## The search for a given minimum direct gap among crystals of space group C222

Calculations with LAK in VASP are used to find, among 11 crystals of space group C222, a crystal with a minimum direct gap of 2.8 eV, within 0.1 eV. The candidates are treated one at a time. The crystal structures used in these calculations had previously been relaxed with PBEsol. The mean atomic mass of each candidate is already known and is listed in the following table.

| candidate | mean atomic mass (u) |
|---|---|
| Ge2SnO6 | 40.0 |
| Al2SbAs | 62.7 |
| Ti2GeO6 | 29.4 |
| ZrHfGe2Se8 | 87.2 |
| In6AsP5 | 76.6 |
| HfTi3O8 | 37.5 |
| TiSi2O6 | 22.2 |
| Si2SnO6 | 30.1 |
| HfSi2O6 | 36.7 |
| SnC2O6 | 26.5 |
| ZrHfTi2O8 | 41.1 |

As earlier results for crystals of space group C222 show, those with a higher mean atomic mass mostly have a smaller minimum direct gap, and this relationship informs the order in which candidates are examined. For In6AsP5, the first crystal considered, the minimum direct gap comes out as 1.5 eV. To raise the result, a candidate with a lower mean atomic mass is selected, namely Al2SbAs (62.7 u). It yields 1.7 eV. Since the result falls short of the target, the next candidate is chosen with a lower mean atomic mass. This is Ge2SnO6, with a mean atomic mass of 40.0 u, and its calculation yields 3.3 eV. Linear estimation from the two latest results indicates a mean atomic mass of about 47.1 u. Of those remaining, ZrHfTi2O8 (41.1 u) is the nearest, and it gives 2.8 eV. The result matches the target of 2.8 eV within the tolerance, so this crystal is identified as the one sought.